The question here is which biaxial strain in the (0001) plane gives Sn4TeS7 (R3m) a mean nearest-neighbour distance of 2.5922 Å, within 0.0005 Å. It is answered by a series of LDA calculations in VASP 6.6.1. Calculations are available only at the settings -1, 0, +1 and +2 %.

Starting at 0 %, the calculation produces 2.5911 Å. It is established that stretching a crystal usually moves its atoms apart. Since the value so far is too low, the search moved to +1 %, where the calculation gave 2.5937 Å. No setting satisfies the tolerance in this case. The results for 0 % and +1 %, which are neighbours among the available settings, bracket the target of 2.5922 Å without either coming close enough. The best of them is 0 %, with 2.5911 Å. On a straight line between the two results, the target corresponds to about +0.4 %.